Here the search runs over 12 crystals that contain indium: the aim is an elastic constant C33 of 121 GPa, within 10 GPa, and each candidate is calculated on its own with r2SCAN+rVV10 in the unnamed code. Previous calculations supply the formation energy of all the candidates, gathered in the table below.

| candidate | formation energy (eV/atom) |
|---|---|
| Ga3InTeSe3 (P3m1) | −0.575 |
| GaInSe2 (P6_3mc) | −0.637 |
| GaIn3Se3S (P3m1) | −0.666 |
| YAlInN3 (P3m1) | −0.997 |
| In2S3 (R-3c) | −0.833 |
| InGe2SbS5 (P3m1) | −0.410 |
| In4Se3S (P3m1) | −0.674 |
| AlGa2In2P5 (I-4m2) | −0.467 |
| Ga3InSe3S (P3m1) | −0.675 |
| GaInS2 (P6_3mc) | −0.756 |
| ScInO3 (R-3) | −2.885 |
| YIn2N3 (P-3m1) | −0.695 |

For crystals that contain indium, past results indicate that the formation energy and the elastic constant C33 tend to move in opposite directions. A higher formation energy therefore points to a lower elastic constant C33, which informs the next choice. First up is Ga3InTeSe3: its elastic constant C33 comes out at 34 GPa. That is too low, so the next candidate should have a lower formation energy: YAlInN3, with −0.997 eV/atom. It gives 410 GPa. Joining the last two results with a straight line gives a formation energy of about −0.673 eV/atom for the target, and among the remaining crystals In4Se3S (−0.674 eV/atom) lies nearest. Its result is 35 GPa. A straight line through the last two points suggests a formation energy near −0.748 eV/atom. Of those left, GaInS2 (−0.756 eV/atom) comes closest, and yields 37 GPa. Too low, so we turn to a lower formation energy, choosing In2S3 (−0.833 eV/atom), which gives 123 GPa. This is the crystal being sought, so the search ends here.